The pressure at which the mean nearest-neighbour distance of Ca2N (R-3m) comes to 2.3971 Å, within 0.0020 Å, is sought. Calculations were performed with PBE in VASP 6.6.1. No settings other than 0, 1.5, 3 and 4.5 GPa were considered in the calculations.

First, a run at 0 GPa is performed, giving 2.4322 Å. The next run used 1.5 GPa, which gave 2.4142 Å. This setting was chosen on the side indicated by physics, since pressure usually brings the atoms closer together and the preceding value was too high. The last two runs, joined by a straight line, place the target at about 2.9 GPa. At 3 GPa, the nearest setting available, 2.3985 Å is obtained. This value lies within the tolerance, so the search was concluded after three runs.